Adjusting strain along [110] under uniaxial stress to reach a target uniaxial stress in GaN (zinc blende)

Target: a uniaxial stress of -2.2 GPa for GaN (zinc blende), within 0.5 GPa. Setting varied: strain along [110] under uniaxial stress. Method: HSE06 in VASP. Keep in mind that the calculations are available at -1.6, -0.8, +0.8 and +1.6 % and at no other settings.

A first calculation at -1.6 % returns -5.0 GPa. The current value is too low, and more stretching needs more tensile stress. This points to +0.8 % as the next setting. The run gives 2.4 GPa. The last two runs suggest, by a straight line, a setting of about -0.69 %. At -0.8 %, the closest available, the result is -2.5 GPa. That result is close enough to the target, and the search ends.

For reference, every run is collected in the following table in the order it was carried out.

| strain (%) | uniaxial stress (GPa) |
|---|---|
| -1.6 | -5.0 |
| 0.8 | 2.4 |
| -0.8 | -2.5 |